Goal: the share of Bi replaced by Y where Bi2SeO2 (I4/mmm)'s band gap comes to 1.29 eV, within 0.10 eV. Calculations are done with HSE03+SOC in the unnamed plane-wave code. Runs are possible only at 0, 25, 50, 75 and 100 %.

The first run is at 100 %. It gives 2.75 eV. The first run sat at an end of the range. Its value was too high. So only the settings on one side are left. We try 75 % next and get 2.23 eV. Draw a straight line through the last two results. It meets the target near 30 %. So the next run is at 25 %, which gives 1.30 eV. This meets the target 1.29 eV. No further runs are needed.